To find the share of Se replaced by S at which TaCu3Se4 (P-43m) has a mean nearest-neighbour distance of 2.3897 Å (within 0.0200 Å), I ran a series of PBEsol calculations with VASP 6.6.1. We can run the calculation at 0, 25, 50, 75 and 100 % and at no other setting.

A first calculation at 25 % comes out at 2.3552 Å. That is lower than wanted. To find out in which direction to move, a second run was done at 50 %, with the result 2.3433 Å.

The change went the wrong way, so the next run is at 0 %, on the other side. That yields 2.4337 Å. Since 0 % and 25 % are neighbours and their results fall on either side of 2.3897 Å, there is no setting left between them to try. Neither is within the tolerance, so the best we can report is 25 % with 2.3552 Å, along with a linear estimate of about 14 % for where the target would be reached.